The question addressed here was at which biaxial strain in the (001) plane the band gap of Ge2SiN4 (Cc) would equal 5.043 eV to within 0.030 eV. It was answered with PBE0@PBE calculations in GPAW. Structural relaxation had been carried out beforehand with PBEsol, and those structures were used without change. The grid of settings comprised -1.5, -0.75, 0, +0.75 and +1.5 % only.

At 0 %, the initial calculation yielded 4.849 eV. A second run was needed to determine the direction, because the value was too low. At +0.75 % it gave 4.670 eV. A linear estimate from the last two runs placed the target near -0.81 %, so the next run was made at -0.75 %, the closest available setting. It gave 4.978 eV. The value had moved towards the target without reaching it, so the search continued in the same direction at -1.5 %, giving 5.063 eV. With this result inside the tolerance, the search ended.

All runs described above are listed in the table below in the order in which they were performed.

| strain (%) | band gap (eV) |
|---|---|
| 0 | 4.849 |
| 0.75 | 4.670 |
| -0.75 | 4.978 |
| -1.5 | 5.063 |